Calculations with PBE in VASP 6.6.1, made one candidate at a time, are used to find which of 11 films that contain indium reaches a surface energy of 0.843 J/m², within 0.060 J/m². Earlier calculations already give the mean nearest-neighbour distance of each candidate, as the table below shows.

| candidate | crystal structure | film | mean nearest-neighbour distance (Å) |
|---|---|---|---|
| Al3InCu2(110) | Fmm2 | 4.4 Å | 2.5277 |
| InCuO2(11-20) | R-3m | 6.7 Å | 1.9191 |
| InB2Sb3(100) | Imm2 | 5.9 Å | 2.3834 |
| YScIn2N4(010) | C2/m | 6.7 Å | 2.1627 |
| TaInS2O2(100) | Cmmm | 10.1 Å | 2.1342 |
| InHg3(100) | Pmmn | 11.4 Å | 3.2742 |
| Ga2InN3(010) | Imm2 | 10.0 Å | 1.9628 |
| GaInN2(010) | Cm | 6.8 Å | 1.9656 |
| AlInS3(10-10) | R-3 | 5.5 Å | 2.2731 |
| In2Se3(0001) | R-3c | 9.4 Å | 2.7526 |
| InAs(110) | zinc blende | 8.7 Å | 2.6590 |

The choice is guided by what earlier results show for films that contain indium: those with a larger mean nearest-neighbour distance mostly have a lower surface energy.

For Ga2InN3(010), the first crystal calculated, the surface energy is 1.566 J/m². Too high, so we turn to a larger mean nearest-neighbour distance, choosing Al3InCu2(110) (2.5277 Å), which gives 0.874 J/m². With that result, the search has found its crystal, after two runs.